For TiPtGe (half-Heusler), the biaxial strain in the (110) plane is sought at which the density equals 10.507 g/cm³ to within 0.030 g/cm³. Each run uses PBEsol in Quantum ESPRESSO 7.5. The available settings are limited to -3, -1.5, 0, +1.5 and +3 %.

The search begins at 0 %, with a result of 10.131 g/cm³. Given that stretching a crystal usually lowers its density and that the present value is too low, the next run uses −1.5 %. Its result is 10.307 g/cm³. From a linear estimate through the last two points, the target lies at about −3.2 %. The run at the nearest available setting, −3 %, gives 10.495 g/cm³. The result lies within the tolerance, so the search stops here.